To find the biaxial strain in the (010) plane at which the mean nearest-neighbour distance of Ta2WMoC4 (Amm2) is 2.1632 Å, within 0.0030 Å, I ran a series of calculations with PBEsol in the unnamed plane-wave code. The settings open to us are -3, -1.5, 0, +1.5 and +3 %, and no other values can be run.

The first run, at 0 %, gave 2.1903 Å.
Since the value was too high and stretching a crystal usually moves its atoms apart, the sensible next step was -3 %. It gave 2.1640 Å.
Since this lies within the tolerance, the search was complete after two runs.